The question is which strain along the line at right angles to a shortest lattice vector under uniaxial stress brings the electron affinity of TaVGeS6 (single layer) to 5.52 eV within 0.01 eV. I calculate this with PBEsol in GPAW. The crystal structures had been relaxed with LDA before these calculations. My calculations cover 0, +1.5, +3 and +6 % and nothing else.

I start at +1.5 %, which gives 5.42 eV.
That is too low, and from one run I cannot tell which way to go, so I make a second run at +3 %. It gives 5.46 eV.
Drawing a straight line through the last two results, I expect the target at about +5.2 %. At +6 %, the nearest setting, I get 5.52 eV.
This is within the tolerance, so I stopped after three runs.